The task is to find the biaxial strain in the (100) plane that gives Ti3MoN2 (Imm2) a density of 6.06 g/cm³ within 0.01 g/cm³. Each run is a MACE-MPA-0 calculation in MACE 0.3.16. The set of possible settings is fixed: -3, -2, -1 and 0 %.

A first calculation at 0 % returns 5.90 g/cm³.

So far the value is too low. The next setting follows from the fact that stretching a crystal usually lowers its density, which points to -2 %. Its result is 6.06 g/cm³. That meets the target of 6.06 g/cm³: at -2 % the value is 6.06 g/cm³, after two runs in total.